Finding the biaxial strain in the (001) plane that gives ScAl2 (cubic Laves) the wanted mean nearest-neighbour distance

This search concerns ScAl2 (cubic Laves). We want the biaxial strain in the (001) plane at which its mean nearest-neighbour distance is 2.859 Å, within 0.001 Å. All runs use PET-OMat-S in UPET. The available settings are 0, +1.5, +3 and +4.5 %. No other values can be used.

At 0 %, the first run gives 2.837 Å. So far the result is too low. We use a known fact here: stretching a crystal usually moves its atoms apart. This points to +3 %, which gives 2.849 Å. A straight line through the last two points crosses the target near +5.5 %. The closest setting we can run is +4.5 %. It gives 2.859 Å. We are close enough to 2.859 Å now, so we stop. In total we made three runs.

The table below lists all runs in the order in which they were made.

| strain (%) | mean nearest-neighbour distance (Å) |
|---|---|
| 0 | 2.837 |
| 3 | 2.849 |
| 4.5 | 2.859 |